Out of 13 crystals of four elements, which one has a maximum zone-centre phonon frequency without LO shift of 690 cm⁻¹, within 30 cm⁻¹? We calculate maximum zone-centre phonon frequency without LO shift one candidate at a time with r2SCAN in the unnamed code. What we do know up front is the mean atomic mass of every candidate:

```
candidate   structure  mean atomic mass (u)
AlGaIn2As4        R3m                 78.25
V2MnCoBi2         R3m                105.62
TiPtRuSi2       I-4m2                 80.04
ZnCdSn2O4      P4/mmm                 59.90
ZrTiGe2O8        Immm                 34.36
ZrHfCN         P4/mmm                 73.93
TaVWC2            R3m                 87.95
ZrHfSn2O8        Pmmm                 52.93
Ca2TaAlO6       Fm-3m                 38.41
Al3In2AsP4        R3m                 50.94
Si2GeSnO8        Cmmm                 31.29
AlInSbN          P3m1                 69.39
KAl4IO6        P6/mmm                 30.83
```

Earlier results for crystals of four elements show that those with a higher mean atomic mass mostly have a lower maximum zone-centre phonon frequency without LO shift. We can use that to guide the choice. We begin with KAl4IO6 and get a maximum zone-centre phonon frequency without LO shift of 1095 cm⁻¹. Since the result is above the target, we pick AlInSbN with its higher mean atomic mass of 69.39 u. That gives 675 cm⁻¹. So the search stops here: this crystal is the one, found after two runs.